The aim is to find, among 9 crystals that contain lutetium, one whose mean nearest-neighbour distance is 2.031 Å within 0.040 Å. Candidates are done one at a time, with LAK in VASP. For all candidates the mean atomic mass is known in advance.

| candidate | structure | mean atomic mass (u) |
|---|---|---|
| LuYF6 | P2/m | 47.23 |
| LuN | rock salt | 94.49 |
| LuYAl2O6 | R32 | 41.38 |
| La2LuAlO6 | C2/m | 57.58 |
| LuSc2AlO6 | P-6m2 | 38.79 |
| CsLuSe2 | R-3m | 116.46 |
| LuRu2Si2 | I4/mmm | 86.66 |
| Lu2O3 | P6/mmm | 79.59 |
| CsLuSeS | P2/m | 104.73 |

For crystals that contain lutetium, earlier results link mean atomic mass and mean nearest-neighbour distance. A higher mean atomic mass usually comes with a larger mean nearest-neighbour distance. The next candidate is chosen on this basis.

The search starts with LuYF6, whose mean nearest-neighbour distance is 2.210 Å. The result is above the target, so a crystal with a lower mean atomic mass comes next. This is LuSc2AlO6, with 38.79 u. Its result is 2.023 Å. Its value meets the target of 2.031 Å. This is the crystal that was looked for.